I wanted the pressure at which SiHCl2 (P2_1/c) has a density of 2.13 g/cm³, to within 0.03 g/cm³. To find it, I ran r2SCAN+rVV10 in the unnamed code. The only settings available for runs are 0, 2, 4 and 6 GPa.

I began with 4 GPa and got 2.29 g/cm³. The result so far is too high. Since pressure raises the density, I moved to 0 GPa, which gives 1.84 g/cm³.

From a linear estimate over the last two runs, the target should be near 2.6 GPa. The nearest setting I can use is 2 GPa: 2.13 g/cm³. That is close enough to 2.13 g/cm³, so I ended the search here.

I have put every run from the steps above into the following table, in the order they were made.

\begin{tabular}{lr}
\hline
pressure (GPa) & density (g/cm³) \\
\hline
4 & 2.29 \\
0 & 1.84 \\
2 & 2.13 \\
\hline
\end{tabular}